The biaxial strain in the (001) plane is varied until the density of Nb3WO8 (P2/m), calculated with PBE in VASP, lies within 0.01 g/cm³ of 6.98 g/cm³. Calculations are available only at -2, -1, 0, +1 and +2 %.

Starting at +1 %, the value is 6.87 g/cm³.

So far the result is too low, and stretching a crystal usually lowers its density. The search therefore continues with -1 %, giving 6.98 g/cm³.

That lies close enough to the target of 6.98 g/cm³, and the search stops here.